For ZnSiN2 (P3m1), the question is which biaxial strain in the (0001) plane yields a minimum direct gap of 0.841 eV within 0.020 eV. Calculations with PBEsol, carried out in Quantum ESPRESSO 7.5, provide the answer. Calculations are available only at the following settings: -2, -1, 0, +1 and +2 %.

A first calculation at 0 % gives a value of 0.768 eV. The value lies below the target. Since one run alone cannot show the direction, we try -2 % next and obtain 0.891 eV. Fitting a straight line to the last two results gives an estimate of about -1.2 %. The nearest available choice is -1 %, where the calculation returns 0.840 eV. That result is close enough to the target, so no further runs are needed. In total the search took three runs.